**Crystals of space group Pmm2 and their minimum direct gaps: finding the one we needed**

The question was which of 11 crystals of space group Pmm2 had a minimum direct gap of 0.875 eV, within 0.080 eV. We calculated the minimum direct gap one candidate at a time, with optB88-vdW in SIESTA 5.4.2. From earlier calculations we already had the mean nearest-neighbour distance of each candidate, listed below.

```
candidate  mean nearest-neighbour distance (Å)
ZrTiI2N2                                  2.36
AlInSbP                                   2.56
CsGeI2Br                                  3.02
ZrHfSn2O6                                 2.12
Sn4Se3S                                   2.75
CsGeI2Cl                                  2.95
Ge4Se3S                                   2.54
ZrHfPb2O6                                 2.16
Ta2O5                                     1.94
YScIn2N4                                  2.32
ZrHfGe2O6                                 2.07
```

Among crystals of space group Pmm2, earlier results showed a larger mean nearest-neighbour distance mostly going with a smaller minimum direct gap, and that guided which candidate we picked. The search began with YScIn2N4, at 1.209 eV. Since the result was above the target, we moved to a larger mean nearest-neighbour distance and took Ge4Se3S (2.54 Å), which gave 0.913 eV. This was the crystal we wanted, so we stopped there.